### Finding the right strain along [1-100] under uniaxial stress for a chosen maximum atomic spin moment in V3Co2NiSi3 (P3m1)

At which strain along [1-100] under uniaxial stress does the maximum atomic spin moment of V3Co2NiSi3 (P3m1) reach 0.52 μB, within 0.01 μB? Calculations with PBE in the unnamed plane-wave code can answer this. Runs were possible at a fixed set of settings only. These were -0.8, 0, +0.8 and +1.6 %.

At 0 %, the calculation gives 0.34 μB. That is too low. One run does not show which way to go, so we try −0.8 %. It gives 0.25 μB. Draw a straight line through the last two points. It reaches the target near +1.60 %. At +1.6 %, the nearest option, the result is 0.52 μB. That is within the tolerance, and the search ends.